Which of 10 crystals that contain copper had a transverse speed of sound of 2.8 km/s, within 0.1 km/s? We calculated one candidate after another with PBEsol in VASP. Each candidate's mean atomic mass, known beforehand, is listed here.

```
candidate	structure	mean atomic mass (u)
Cu4ICl3	P-43m	60.9
AlCuPt	Imm2	95.2
BaSrCu2S2F2	P4mm	56.8
BaSrCu4O4	I-4m2	54.3
AlNiCu2	P2/m	53.2
NiCu3	Cu3Au type	62.3
CuBS2	I-42d	34.6
CaCu2Si2	I4/mmm	44.7
Ga2InCu3O6	C2/m	45.1
Al2CuIr	P-6m2	77.4
```

For crystals that contain copper, a higher mean atomic mass had mostly come with a lower transverse speed of sound in earlier results, so the search followed that trend.

First, AlCuPt was calculated and gave 2.4 km/s. The value fell short of the target, so we moved to a lower mean atomic mass and took Al2CuIr (77.4 u), which gave 2.8 km/s. With this result the crystal was identified, and the search was complete.